# GaN (wurtzite): setting the band gap by biaxial strain in the (11-20) plane

The task is to find the biaxial strain in the (11-20) plane at which the band gap of GaN (wurtzite) reaches 1.690 eV, within 0.030 eV. We answer this with LDA calculations in VASP. The settings we are able to run are 0, +1.2, +2.4 and +3.6 %, and no others.

Starting at 0 %, we obtain 2.113 eV. The first run, at the outermost setting, gave a value that is too high. With that, the search can only move in one direction. Next comes +2.4 %, with a result of 1.682 eV.

The result lies within the tolerance, which completes the search. For the record, interpolation between runs gives about +2.36 % for exactly 1.690 eV.